### The biaxial strain in the (001) plane at which Hf2Ti5N7 (Immm) reaches a given volume per atom

The question here is what biaxial strain in the (001) plane brings the volume per atom of Hf2Ti5N7 (Immm) to 9.171 Å³, within 0.020 Å³. Runs with GFN1-xTB in tblite are used to find it. Within this data set, results can only be looked up at -3.6, -2.4, -1.2 and 0 %.

At -2.4 %, the first calculation gives 9.267 Å³. So far the value is too high. It is known that stretching a crystal usually gives it more volume. This points to -3.6 % as the next setting, and the run there gives 9.166 Å³.

This is within the tolerance, so the search ends at -3.6 % with 9.166 Å³, after two runs in total. By interpolation between the runs, the setting that gives exactly 9.171 Å³ is about -3.54 %.